Our target is an in-plane stress of 6.5 GPa for TiAl3 (I4/mmm), with a tolerance of 0.9 GPa. The quantity to vary is the biaxial strain in the (001) plane. Calculations are done with MACE-MPA-0 in MACE. The allowed settings are -3, -1.5, +1.5 and +3 %, and no others.

The first run is at +1.5 %. It gives 3.8 GPa. The value so far is too low. We know that more stretching needs more tensile stress. This tells us which side to search. The next setting is +3 %, and it gives 7.0 GPa. This lies within the tolerance, so we are done. A finer estimate by interpolation puts exactly 6.5 GPa at about +2.77 %.